Which pressure brings Al4CuRh (P4/mmm) to the set change in volume per atom

Target: a change in volume per atom of -7.42 % for Al4CuRh (P4/mmm), within 0.30 %, to be reached by adjusting the pressure. Runs use MACE-MPA-0 in MACE 0.3.16. The settings open to us are limited to 3, 6, 9 and 12 GPa.

A first calculation at 12 GPa yields -8.16 %. The first run used an extreme setting and gave a value that is too low, so only settings on one side remain. Next is 6 GPa, which gives -4.65 %. With the target between the values at 6 GPa and 12 GPa, the run at 9 GPa gives -6.51 %. Search ends without a match. -7.42 % lies between the results of the neighbours 9 GPa and 12 GPa, yet both miss the tolerance. 12 GPa comes closest at -8.16 %, and linear interpolation puts the target near 10.7 GPa.